We used Quantum ESPRESSO with PBEsol to work out which pressure gave AlN (wurtzite) an elastic constant C13 of 113 GPa, allowing 2 GPa either way. Only the settings 0, 2, 4 and 8 GPa are admissible for the calculations.

To begin with we ran at 0 GPa, and the result was 106 GPa. That first run, at the outermost setting, gave a value that was too low. Nothing lay past it, so we went the other way to 2 GPa, and the result was 114 GPa. That landed within the tolerance, which ended the search.